At which strain along [1-100] under uniaxial stress does the Fermi velocity of SrGa2 (P6/mmm) come to 5.20 ×10⁵ m/s, to within 0.03 ×10⁵ m/s? This question is addressed through PBEsol calculations carried out in VASP 6.6.1. Calculations can be carried out only at the following settings: 0, +1.5, +3 and +4.5 %.

The initial run was made at 0 % and produced 5.60 ×10⁵ m/s. The first run used the setting at one end of the range, and its value came out too high. That leaves only the settings on one side, so +3 % is tried next. It gives 5.21 ×10⁵ m/s. This value agrees with the target of 5.20 ×10⁵ m/s within the tolerance, and the search ends here.